We screen 13 crystals of space group I-4 for a minimum direct gap of 2.953 eV, allowing 0.100 eV, with sequential r2SCAN calculations in GPAW. The following table collects the formation energy of each candidate as obtained in earlier calculations.

```
candidate   formation energy (eV/atom)
AlPO4                           -2.780
Al4SeC2S                        -0.668
Al4As2PN                        -0.760
Cd2SiGeAs4                      -0.182
Ag2HgI4                         -0.482
Al2HgS4                         -1.022
ZnGa2Se4                        -0.776
Ga2HgSe4                        -0.620
Ga2HgTe4                        -0.389
BaCaZrHfO6                      -3.567
AlTlCdTe4                       -0.433
Ga2HgS4                         -0.702
Zn4HgTe5                        -0.501
```

The choice of candidates follows a trend seen in earlier results for crystals of space group I-4. In these, a higher formation energy usually comes with a smaller minimum direct gap.

For Zn4HgTe5, the first candidate, the calculation gives 1.301 eV.

To bring the value up, we move to Al2HgS4, which has a lower formation energy (-1.022 eV/atom). Its result is 2.647 eV.

A lower formation energy should raise the result, so we calculate AlPO4, with -2.780 eV/atom, and find 6.524 eV.

After three runs, we close the search without a suitable crystal. To meet the target of 2.953 eV, the crystal needs a formation energy between -2.780 eV/atom and -1.022 eV/atom according to the data and the search rule. No remaining candidate falls in this interval, and Al2HgS4 comes closest at 2.647 eV.